We search for the biaxial strain in the (0001) plane that sets the volume per atom of Y2C (R-3m) to 22.3 Å³ within 0.1 Å³. Each run uses PBEsol in the unnamed code. Calculations are available only at -3, -2, -1 and 0 %.

We begin with -1 %, which gives 22.0 Å³. The result to date is too low. The next step follows from the fact that stretching a crystal usually gives it more volume. Setting 0 % gives 22.3 Å³. The target, 22.3 Å³, is thus met within the tolerance. In total the search took two runs.